**A search among crystals of space group I-4 for a given effective electron mass**

Using PBE+D3(BJ) in GPAW, we calculate the effective electron mass of 8 crystals of space group I-4 one by one until one reaches 0.09 mₑ within 0.01 mₑ. A relaxation with PBEsol precedes these calculations and fixes the structures. The table below lists the minimum direct gap of every candidate from earlier calculations.

```
candidate  minimum direct gap (eV)
Ga2CdSe4                     1.487
GeSnSe4                      1.233
ZnGa2Se4                     1.575
AlGaCu2S4                    1.265
SiGeSn2O8                    1.500
Ga2HgSe4                     1.066
GaInCu2S4                    0.462
Ga2HgS4                      1.752
```

Earlier work on crystals of space group I-4 shows the effective electron mass mostly rising together with the minimum direct gap, so candidates with a larger minimum direct gap are expected to have a larger effective electron mass. The search starts with ZnGa2Se4 and yields 0.14 mₑ. Since the value lies above the target, we choose a smaller minimum direct gap and calculate Ga2HgSe4 (1.066 eV), which gives 0.11 mₑ. Too high. The next candidate, GaInCu2S4, has a smaller minimum direct gap (0.462 eV) and yields 0.09 mₑ. The search therefore ends with this crystal after three runs.